Using VASP with PBEsol, we search for the pressure at which the minimum optical phonon frequency of Cu2O (Pn-3m) equals 64.3 cm⁻¹ within 0.7 cm⁻¹. Calculations can only be run at the following settings: 0, 4, 8, 12 and 16 GPa.

Starting at 8 GPa, we obtain 55.3 cm⁻¹.

Since the value is too low and one run cannot indicate the direction, we try 16 GPa next. This gives 49.6 cm⁻¹.

A linear estimate from the last two runs puts the target at about -4.6 GPa. The nearest setting we can use is 0 GPa, giving 64.5 cm⁻¹.

This result is close enough to the target, so no further runs are needed.